**A hunt through crystals of space group P-3m1 for a target linear thermal expansion coefficient at 300 K**

Among 10 crystals of space group P-3m1, we calculate the linear thermal expansion coefficient at 300 K of one candidate at a time with PBEsol in VASP, looking for one within 0.50 ×10⁻⁶/K of 9.91 ×10⁻⁶/K. The shear modulus of every candidate is known from previous calculations. Here they are:

| candidate | shear modulus (GPa) |
|---|---|
| Ca3Tl2Cd | 21.57 |
| CsRb2I3 | 7.57 |
| Y3Ag2Ir | 36.14 |
| Hf2TaC3 | 214.12 |
| YSc2N3 | 146.20 |
| Al3Ni2 | 92.21 |
| Pb3TeSe2 | 29.01 |
| CdPb2S3 | 26.50 |
| CaMg2Bi2 | 24.00 |
| Y3In2Ag | 24.04 |

Past results for crystals of space group P-3m1 point the way, since a higher shear modulus in these crystals has mostly come with a smaller linear thermal expansion coefficient at 300 K.

We start with Y3In2Ag, which comes out at 12.56 ×10⁻⁶/K. The value lies above the target. A crystal with a higher shear modulus should help, so Y3Ag2Ir (36.14 GPa) is next, giving 11.79 ×10⁻⁶/K. That is too high, so the next pick has a higher shear modulus: YSc2N3, at 146.20 GPa. It gives 8.30 ×10⁻⁶/K. The last two results, joined by a straight line, reach the target at a shear modulus of about 95.43 GPa. Among the remaining crystals, Al3Ni2 is nearest with 92.21 GPa, giving 9.87 ×10⁻⁶/K. With this result, the search is over: this is the crystal we wanted, found after four runs.